Which thickness of a film with (110) faces gives Al4Co3Ru (P4/mmm) a work function of 4.903 eV, within 0.002 eV? Each run is a PBEsol calculation in Quantum ESPRESSO. Runs are limited to 4.1, 6.1, 8.1 and 10.1 Å.

At 8.1 Å the calculation gives 4.909 eV. This is too high, but one point gives no direction. Trying 4.1 Å, which gives 4.807 eV. The target sits between 4.1 Å and 8.1 Å, so 6.1 Å is next. Result: 4.904 eV. This is within the tolerance, so the search ends.

All runs described above are listed below in the order in which they were made.

```json
[
  {"thickness (Å)": 8.1, "work function (eV)": 4.909},
  {"thickness (Å)": 4.1, "work function (eV)": 4.807},
  {"thickness (Å)": 6.1, "work function (eV)": 4.904}
]
```